The task is to pick from 10 crystals that contain tungsten one whose mean nearest-neighbour distance is 2.4732 Å, to within 0.0300 Å. I run SevenNet-l3i5 calculations in SevenNet 0.13.0 for one candidate after another. The table lists the mean atomic mass, which I already have for all candidates.

```
candidate,structure,mean atomic mass (u)
W2SiGeO8,I-4,49.7
Hf2TaWO8,Cmm2,70.8
Hf2TiWO8,Pm,59.7
CrWCN,P3m1,65.5
Ta2RuW,Heusler,161.7
Ni3W2Si,P6_3/mmc,95.3
K2WCl6,Fm-3m,52.7
WMoO6,I4/mmm,47.0
MnWMoB2,Cmmm,71.3
HfTi2WSi4,Pmm2,71.3
```

In earlier results for crystals that contain tungsten, the mean nearest-neighbour distance is mostly larger when the mean atomic mass is higher. This tells me which candidate to try. I start with MnWMoB2, whose mean nearest-neighbour distance comes out as 2.1557 Å. The result is below the target. Next I try Ni3W2Si, whose mean atomic mass is higher (95.3 u), and obtain 2.4634 Å. That matches the target of 2.4732 Å within the tolerance, so I stop here.